Runs with LDA in SIESTA 5.4.2 are used to locate the pressure at which the density of states near the Fermi level of Fe2CoNi (Cm) equals 1.10 states/eV per atom, within 0.01 states/eV per atom. All structures had been relaxed with PBE prior to the calculations. The calculations can be done at 0, 2.5, 5 and 10 GPa and at no other settings.

First run at 2.5 GPa: 1.01 states/eV per atom. The value is below the target, and the direction is not yet known. Second run at 10 GPa gives 1.10 states/eV per atom. That meets the target 1.10 states/eV per atom within tolerance. Search stopped after two runs.